Which of 14 crystals that contain strontium has a mean nearest-neighbour distance of 2.5762 Å, within 0.0400 Å? We calculate the mean nearest-neighbour distance one candidate at a time with PET-OMat-S in UPET. Each candidate's mean atomic mass, already known, appears in the table below.

| candidate | structure | mean atomic mass (u) |
|---|---|---|
| Sr3Hg3As2P | P-6 | 116.2 |
| BaSrHfTiO6 | F-43m | 54.7 |
| Sr3Mn2O8 | R-3m | 38.5 |
| BaSrIn4Sb4 | P-3m1 | 117.1 |
| Ba3Sr3Pb2S2 | P-4m2 | 115.3 |
| SrBiO3 | C2/m | 68.9 |
| SrSnO3 | I4/mcm | 50.9 |
| SrScGa8 | C2/m | 69.0 |
| SrInP | P-6m2 | 77.8 |
| Sr2TaFeO6 | P4/mmm | 50.8 |
| Sr2NiWS6 | Fm-3m | 61.0 |
| SrVAs2 | P2_1/c | 72.1 |
| SrZrSe3 | P6_3/mmc | 83.2 |
| Sr2CuWO6 | Fm-3m | 51.9 |

For crystals that contain strontium, earlier results indicate that the mean nearest-neighbour distance is mostly larger where the mean atomic mass is higher, and the search made use of this.

The search starts with SrZrSe3, for which the mean nearest-neighbour distance is 2.8661 Å. Since the result lies above the target, we turn to a crystal with a lower mean atomic mass, namely SrBiO3 (68.9 u), which yields 2.2510 Å. The straight line through the last two points reaches the target at a mean atomic mass near 76.5 u, and SrInP, whose mean atomic mass of 77.8 u is closest among those left, yields 2.9594 Å. A linear estimate from the last two results places the target near a mean atomic mass of 73.0 u, so we take SrVAs2, the closest remaining candidate at 72.1 u, which yields 2.5597 Å. That places it within the tolerance, and the search concludes after four runs.